To locate the strain along the line at right angles to a shortest lattice vector under uniaxial stress giving an electron affinity of 5.446 eV (within 0.007 eV) for TaVGeS6 (single layer), a series of SCAN calculations was run in GPAW. The geometries used here were taken from earlier relaxations with LDA. The grid of settings comprised 0, +1.5, +3 and +6 % only.

The first run, at +6 %, gave 5.547 eV. The starting run was made at the end of the available range, and its value was too high. Only settings on one side were left, and +3 % was tried next. It gave 5.493 eV. The straight line through the previous two runs crossed the target at about +0.4 %. At 0 %, the setting nearest to this, the value was 5.413 eV. A straight line through the last two runs reached the target at about +1.2 %. The nearest available setting was +1.5 %, which gave 5.447 eV. The result met the target of 5.446 eV within the tolerance, so no further runs were made.